Searching among crystals that contain silicon for a wanted effective electron mass

In this part I wanted to find out which of 13 crystals that contain silicon has an effective electron mass of 0.17 mₑ, within 0.03 mₑ. I calculated the effective electron mass for one candidate at a time with PBEsol in CP2K. The atomic positions and cell shapes come from a relaxation that I had done before with r2SCAN. The table below lists the minimum direct gap of each candidate, taken from earlier calculations.

| candidate | minimum direct gap (eV) |
|---|---|
| Si2Ge3Sn (Cc) | 0.4 |
| Si2GeSnO8 (Immm) | 2.5 |
| Si3Sn3N8 (P-6) | 1.7 |
| SiGeO4 (P-6m2) | 4.2 |
| ZnSi2SnO6 (C2/c) | 3.3 |
| Cd4SiGeO8 (P2/m) | 0.7 |
| ZnSiO3 (Imm2) | 2.5 |
| SiO2 (P6_3/mmc) | 5.5 |
| Zn2SiSnO6 (P2_1/c) | 2.1 |
| Si2GeN4 (R3m) | 2.6 |
| Hf2SiSnO8 (I-4m2) | 3.6 |
| Hf2SiGeO8 (I-4) | 4.7 |
| HfSiGe2O8 (Cmmm) | 2.2 |

Among crystals that contain silicon, a larger minimum direct gap mostly goes with a larger effective electron mass, according to earlier results. This helped me decide which candidate to try. I started with Si3Sn3N8, which gave 0.30 mₑ. Since the result was above the target, I moved to a smaller minimum direct gap and tried Cd4SiGeO8 (0.7 eV), which gave 0.16 mₑ. That meets the target of 0.17 mₑ within the tolerance, so this is the crystal I wanted, found after two runs.